## A target formation energy among crystals that contain aluminium

Among 12 crystals that contain aluminium, we search for one with a formation energy of -2.52 eV/atom within 0.10 eV/atom, calculating each candidate separately with WC in SIESTA. For each candidate, the mean nearest-neighbour distance was already available from earlier calculations:

| candidate | mean nearest-neighbour distance (Å) |
|---|---|
| AlGaIn2O6 (P-6m2) | 1.97 |
| La3TiAl2O9 (Cmmm) | 2.05 |
| Al2GaInO6 (R3) | 1.93 |
| ZrAlWC (P6_3mc) | 2.33 |
| Al2Ga3InAs6 (P3m1) | 2.49 |
| KAlGe (P4/nmm) | 2.86 |
| AlCu2Mo (F-43m) | 2.58 |
| AlGa3P2N2 (Cm) | 2.06 |
| YScAlInN4 (P2/m) | 2.21 |
| AlGaBi2 (P3m1) | 2.76 |
| AlAs (rock salt) | 2.64 |
| TiAlNiRu (P4mm) | 2.56 |

Among crystals that contain aluminium, a larger mean nearest-neighbour distance has mostly come with a higher formation energy in earlier results. The search used this to decide which candidate to try. For the first candidate, ZrAlWC, the result is -0.45 eV/atom. This is too high, so a crystal with a smaller mean nearest-neighbour distance is next: Al2GaInO6, whose mean nearest-neighbour distance is 1.93 Å. It gives -2.51 eV/atom. The result matches the target of -2.52 eV/atom within the tolerance, so this crystal is the one sought.